The question here is which thickness of a film with (010) faces gives ZnCd3Se3S (Cm) a minimum direct gap of 2.327 eV, within 0.040 eV. It is answered by a series of PBEsol calculations in GPAW 26.7.0. Calculations are available only at the settings 4.2, 6.2, 8.3 and 10.4 Å.

The first run, at 10.4 Å, gives 1.529 eV.

The result of the first run, made at an end of the range, is too low. Only settings on one side are left, and 6.2 Å comes next, giving 1.891 eV.

Since the previous step was in the right direction but too short, the search goes further, to 4.2 Å, where the result is 2.316 eV.

This meets the target of 2.327 eV within the tolerance, and the search concludes after three runs.